The question addressed is which pressure brings the volume per atom of Pb2SeS (R-3m) to 27.6 Å³, within 0.1 Å³. Answers are obtained from PET-OMat-S calculations carried out in UPET 0.3.1. Calculations are available only at the following settings: 0, 1.5, 3 and 4.5 GPa.

The initial setting is 0 GPa. This gives 28.5 Å³. So far the value is too high. It is known that pressure lowers the volume per atom. The search therefore moves to 3 GPa, and the result is 27.0 Å³. Drawing a straight line through the two most recent points, one expects the target at roughly 1.8 GPa. The run at 1.5 GPa, the nearest available setting, gives 27.7 Å³. The target of 27.6 Å³ is thereby met within the tolerance, and the search stops here.